**A target mean nearest-neighbour distance among crystals of space group P-3m1**

Calculations with PET-MAD-S 1.6 in UPET are run on 12 crystals of space group P-3m1 in turn. The aim is a mean nearest-neighbour distance of 2.432 Å. The tolerance is 0.040 Å. Each candidate's mean atomic mass is available before the search starts. The values are as follows.

| candidate | mean atomic mass (u) |
|---|---|
| Ca2Li2Mg2O5 | 20.24 |
| CaZn2As2 | 64.14 |
| Ti2NbAl3 | 44.93 |
| Mg2Sb3 | 82.78 |
| GaIn2H9 | 25.70 |
| Pb3Se2S | 135.27 |
| AlGaAg2O4 | 47.06 |
| Sn3TeS2 | 91.31 |
| ScTaP2 | 71.96 |
| Ba2Ag2BiAs | 129.05 |
| Cs2LiGaH6 | 34.85 |
| AlCu2Ru | 63.79 |

Earlier results cover crystals of space group P-3m1. They show that a higher mean atomic mass mostly comes with a larger mean nearest-neighbour distance. The workflow uses this to pick candidates. The first candidate is CaZn2As2. Its mean nearest-neighbour distance comes out as 2.613 Å. The target is lower than this result. The next choice is AlGaAg2O4, whose mean atomic mass is lower, at 47.06 u. It gives 1.994 Å. Fitting a straight line to the last two results gives a mean atomic mass of about 59.15 u. Of the candidates left, AlCu2Ru is closest, with 63.79 u. It yields 2.586 Å. No crystal meeting the target of 2.432 Å was found. The search rule and the computed results narrow the mean atomic mass to the range from 47.06 u to 63.79 u. None of the candidates not yet computed lies within that range. The closest computed value was 2.586 Å, for AlCu2Ru.